Calculations with LDA in SIESTA are used, one candidate at a time, to find which of 9 crystals of two elements has an elastic constant C12 of 166.6 GPa to within 5.0 GPa.

Values of the volume per atom, known from earlier calculations, are collected below for all candidates.

| candidate | structure | volume per atom (Å³) |
|---|---|---|
| CdSe | rock salt | 21.9 |
| Ga2Au | antifluorite | 18.4 |
| InTe | I4/mcm | 29.8 |
| CoSi | P2_13 | 10.3 |
| SnC | R-3m | 16.3 |
| SnO2 | P4_2/mnm | 12.2 |
| AgH | wurtzite | 10.5 |
| MnZn | CsCl type | 12.0 |
| NaAu2 | cubic Laves | 19.5 |

Within crystals of two elements, earlier results show that the elastic constant C12 is mostly lower where the volume per atom is larger. This tendency guides the selection.

With SnC as the first candidate, the result is 61.2 GPa. With the value too low, CoSi follows, having a smaller volume per atom of 10.3 Å³. It gives 168.0 GPa. Since the result is close enough to the target of 166.6 GPa, this is the crystal sought, found after two runs.